For Nb2Se5 (I4/mmm) I wanted the pressure at which the lattice parameter c reaches 11.2491 Å, within 0.0800 Å. I searched for it with PBE calculations in GPAW 26.7.0. The available settings are 0, 1, 2, 3 and 4 GPa. No runs are possible between or beyond these values.

The search began at 0 GPa, with a result of 12.0185 Å. At this point the result was too high. It is known that pressure usually shortens the lattice parameters, and that told me which side to search on. The next setting was 2 GPa, with a result of 11.4693 Å.

A straight line through the last two runs reaches the target at about 2.8 GPa. The nearest setting available is 3 GPa, and it gave 11.0927 Å. No setting met the tolerance. The target of 11.2491 Å lies between the results for 2 GPa and 3 GPa, which are neighbouring settings, but neither result is close enough. The closer of the two is 3 GPa, at 11.0927 Å. A straight line between the two results reaches the target at about 2.6 GPa.